We search 12 crystals that contain vanadium for a Young's modulus of 225.8 GPa, allowing 10.0 GPa. The candidates are calculated one after another with PET-OMAD-S, using UPET 0.3.1.

We begin from earlier calculations, which give the following volume per atom for the candidates.

| candidate | volume per atom (Å³) |
|---|---|
| TaV3 (Fm-3m) | 14.144 |
| Ta2VB6 (R-3m) | 8.637 |
| V2In (I4/mmm) | 15.565 |
| NbVC2 (Fd-3m) | 9.898 |
| Sr3Ca3V4O14 (Cmmm) | 11.626 |
| VRuN (P4/nmm) | 10.208 |
| V2Ga (I4/mmm) | 13.511 |
| VSi3C4 (P3m1) | 10.580 |
| ZrVC2 (P4/mmm) | 10.830 |
| Nb2V2WC5 (R-3m) | 9.965 |
| V3W (Fm-3m) | 13.615 |
| Ta4V6SiGe (P-3m1) | 14.422 |

Among crystals that contain vanadium, a larger volume per atom mostly goes with a lower Young's modulus, according to earlier results. We use this to choose the next candidate.

1. The search starts with V3W, which gives 87.7 GPa.
2. The value falls short of the target, which points to a crystal with a smaller volume per atom. Sr3Ca3V4O14 has 11.626 Å³, and its calculation gives 228.0 GPa.

The result for Sr3Ca3V4O14, 228.0 GPa, lies within the allowed range around 225.8 GPa. The search took two runs.